The target is a mean nearest-neighbour distance of 2.301 Å for TaB (rock salt), with a tolerance of 0.001 Å. Runs with MS-PBEl in VASP 6.6.1 are made at different values of the share of Ta replaced by Nb until it is met. No settings other than 0, 25, 50, 75 and 100 % can be run.

The search begins at 50 %, which yields 2.294 Å.

The target lies above this value. A second run at 25 % is needed to see which way the value moves. It returns 2.291 Å.

The last step went the wrong way. The next run is therefore at 75 %, on the other side. It gives 2.298 Å.

A straight line through the last two runs reaches the target at about 96 %. The nearest available setting is 100 %, which gives 2.301 Å.

The target of 2.301 Å is thus met within the tolerance. The search ends after four runs.